### Using the biaxial strain in the (0001) plane to reach a target mean nearest-neighbour distance for TiMoN2 (P-6)

Using r2SCAN in VASP 6.6.1, we will search for the biaxial strain in the (0001) plane at which the mean nearest-neighbour distance of TiMoN2 (P-6) comes to 2.0165 Å, allowing a deviation of 0.0010 Å. You cannot pick any value you like here. Runs are possible at -0.8, 0, +0.8 and +1.6 %, and at no other settings.

The first calculation, at 0 %, gives 2.0073 Å. So far the value is too low. Since stretching a crystal usually moves its atoms apart, the next setting should lie on the side this points to, so we try +0.8 %. It gives 2.0172 Å. We are now within the tolerance, which ends the search after two runs.